**Finding the share of O replaced by S that gives ZrHfN2O (Cm) its target volume per atom**

We want the share of O replaced by S at which the volume per atom of ZrHfN2O (Cm) comes to 12.04 Å³, give or take 0.10 Å³. Calculations with r2SCAN in VASP 6.6.1 should tell us. The choice is restricted to the settings we can actually run, which are 0, 33.3, 66.7 and 100 %.

At 100 %, the first result is 14.13 Å³.

Too high at the very first setting, which was already at the edge of the range. So the search can only continue on one side, and 33.3 % is the next stop. It returns 12.69 Å³.

A straight line through the last two runs reaches the target at about 3 %. The nearest available setting is 0 %, which gives 11.97 Å³.

The search ends here, since this is within the tolerance. Total: three runs.